Which biaxial strain in the (001) plane brings the mean nearest-neighbour distance of Fe3CoNiPt (P4mm) to 2.4758 Å, within 0.0004 Å? The answer is sought with SevenNet-l3i5 in SevenNet 0.13.0. Calculations are available only at the following settings: -1, -0.5, 0, +0.5 and +1 %.

Starting at 0 %, the run gives 2.4824 Å. So far the result is too high. It is known that stretching a crystal usually moves its atoms apart. The search therefore continues with -1 % and obtains 2.4758 Å. With this value inside the tolerance, no further runs are needed.